Target: a density of 12.65 g/cm³ for TaNbRu6 (P4/mmm), within 0.01 g/cm³, reached by adjusting the biaxial strain in the (001) plane. Each run is a PET-MAD-S 1.6 calculation in UPET. Runs are restricted to the settings -1.6, -0.8, 0, +0.8 and +1.6 %.

First, 0 % is tried, giving 12.55 g/cm³. So far the result is too low. It is known that stretching a crystal usually lowers its density. The next setting was therefore -1.6 %, which gave 12.65 g/cm³. The target is reached within the tolerance, and the search is stopped.